To answer at which pressure the minimum direct gap of WTeS (R3m) reaches 1.449 eV within 0.006 eV, runs with vdW-DF-cx in SIESTA 5.4.2 are carried out. Only the settings 0, 1, 2 and 4 GPa were available for the runs.

At 0 GPa, the first run yields 1.483 eV. A value that is too high at an end of the range leaves just one direction to go. So the search moves to 1 GPa. This run gives 1.448 eV. The tolerance is satisfied at this point, which concludes the search.